# Screening crystals of space group I4/mmm by mean nearest-neighbour distance

The search covers 14 crystals of space group I4/mmm and looks for a mean nearest-neighbour distance of 2.122 Å ± 0.030 Å. Each candidate gets its own PET-OMAD-S calculation in UPET 0.3.1.

The mean atomic mass of each candidate, known beforehand, appears below.

```
candidate  mean atomic mass (u)
AgAuSn                      141
InBi2N3                      96
Ti2MoCN2                     39
Nb8In                        95
Mg4Te2SeS                    58
Ca2ZnP2                      41
Sr2SnO4                      51
CsS2                         66
NbW2                        154
K2PdH4                       27
CaNi2Ge2                     61
CaPd2As2                     81
CsN2                         54
Ba2Hg                       158
```

For crystals of space group I4/mmm, earlier results link a higher mean atomic mass to a larger mean nearest-neighbour distance in most cases. The search uses this to pick candidates.

The candidate Mg4Te2SeS goes first and gives 2.659 Å.

The value is too high. Next comes K2PdH4, with a lower mean atomic mass of 27 u, and it gives 1.979 Å.

The last two results, joined by a straight line, call for a mean atomic mass near 34 u. Among the candidates left, Ti2MoCN2 at 39 u comes nearest and gives 2.106 Å.

This is the crystal sought. The search takes three runs in all.